The task is to find the pressure at which Cs4Au6S5 (P31m) has a volume per atom of 30.0 Å³, within 0.2 Å³, using PBEsol in the unnamed code. Calculations are available only at the following settings: 0, 0.5, 1 and 2 GPa.

Starting at 0 GPa, the value comes out as 32.2 Å³. It is known that pressure lowers the volume per atom. As the value is too high, the search moves to 0.5 GPa and obtains 31.0 Å³. A straight line through the two latest runs gives about 0.92 GPa. Rounded to the nearest setting, 1 GPa, the run yields 30.1 Å³. With 30.1 Å³ at 1 GPa, the target of 30.0 Å³ is met after three runs.